Among 13 crystals that contain silicon, the one with a longitudinal speed of sound of 7.917 km/s, within 0.200 km/s, was sought. The longitudinal speed of sound was calculated for one candidate at a time with PBEsol in CP2K.

The candidates are listed below together with their known mean atomic mass.

| candidate | mean atomic mass (u) |
|---|---|
| SiSn3 (P-4m2) | 96 |
| Si2GeSnO8 (Pmmm) | 31 |
| Si7Ge (P-4m2) | 34 |
| MoSiC2 (P3m1) | 37 |
| NiRuSi4 (P4/mmm) | 45 |
| Si11Ge3 (R3m) | 38 |
| TaCoSi (half-Heusler) | 89 |
| SiGe (wurtzite) | 50 |
| SiPb3 (P-4m2) | 162 |
| SiGe3 (P-4m2) | 61 |
| Si5C (P3m1) | 25 |
| BaSiO3 (cubic perovskite) | 43 |
| Ca6SiSnN2 (Fm-3m) | 42 |

In the search, use was made of the tendency, seen in earlier results for crystals that contain silicon, of a higher mean atomic mass to go mostly with a lower longitudinal speed of sound.

The calculation for Ca6SiSnN2, taken first, gave 6.030 km/s. Too low a result led to the choice of a crystal with a lower mean atomic mass, namely Si5C (25 u), which yielded 8.442 km/s. Drawing a straight line through the last two results gives a mean atomic mass of about 29 u. Calculation of Si2GeSnO8, the nearest remaining candidate at 31 u, yielded 8.597 km/s. Contrary to expectation, the result for Si2GeSnO8 lies further from the target, so the mean atomic mass alone is not decisive. Further candidates were then calculated. As the value exceeded the target, Si11Ge3, whose mean atomic mass is higher at 38 u, was calculated next and gave 7.429 km/s. A crystal with a lower mean atomic mass was needed after this low value, and Si7Ge, at 34 u, was calculated, giving 7.890 km/s. The search was accordingly concluded, this crystal being the one that was looked for.